Looking through crystals that contain tellurium for the right density

My goal was to find, among 10 crystals that contain tellurium, one whose density comes to 5.42 g/cm³ within 0.10 g/cm³. I ran r2SCAN calculations in the unnamed plane-wave code for one candidate at a time. The table below gives the mean atomic mass of each candidate, known before the search.

```
candidate         mean atomic mass (u)
Cd3HgTe4 (I-42m)                131.03
MgBe2Te3 (P3m1)                  70.85
TiTeSe (P3m1)                    84.81
HgTe (CsCl type)                164.09
BiTe (rock salt)                168.29
ScAgTe2 (R-3m)                  102.01
NbTe (Imm2)                     110.25
MgTe (rock salt)                 75.95
CrSiTe3 (R-3)                    92.58
Cd2TeSe (P-4m2)                 107.85
```

Among crystals that contain tellurium, a higher mean atomic mass has mostly gone with a higher density in earlier results. I let that steer which candidate to try.

First up was NbTe, at 5.68 g/cm³. The result exceeded the target, and a candidate with a lower mean atomic mass was chosen, Cd2TeSe at 107.85 u. This gave 5.59 g/cm³. That was too high. I tried ScAgTe2 next, with a mean atomic mass of 102.01 u, which is lower, and found 6.29 g/cm³. This didn't follow the rule: ScAgTe2 took me further from the target. Evidently mean atomic mass doesn't decide everything, so I continued. We are above the target, so I chose TiTeSe, which has a lower mean atomic mass (84.81 u). The calculation gives 5.42 g/cm³. So this one fits, and I did not need to look further.